The question addressed is at which share of Ge replaced by C the longitudinal speed of sound of SiGe (zinc blende) reaches 6.7 km/s, within 0.2 km/s. This is answered by PBE calculations in VASP. Runs are possible at 0, 25, 75 and 100 % and at no other settings.

A first run was made at 0 %, giving 6.3 km/s. As the value from the first run, made at the edge of the available settings, was too low, only settings on one side are left to be considered. The run with 75 % gives 9.1 km/s. As the target is enclosed by the runs at 0 % and 75 %, the setting 25 % between them was chosen. It gave 6.8 km/s. The tolerance is met, so the search is ended here. Interpolation between the runs places the exact value of 6.7 km/s at about 20.0 %.